Runs with r2SCAN in VASP 6.6.1 were used to locate the biaxial strain in the (001) plane at which the strain normal to the plane of InCuAgAu (Pmm2) equals -1.8 % to within 0.2 %. We can run the calculations at -1.6, -0.8, +0.8 and +1.6 % and at no other setting.

I started at -0.8 %, which gives 1.2 %.

So far the value is too high. The next setting follows from the fact that a crystal that is stretched in a plane usually gets thinner across it, which points to +1.6 %. Its result is -1.9 %. That result is within the tolerance of the target, which ends the search.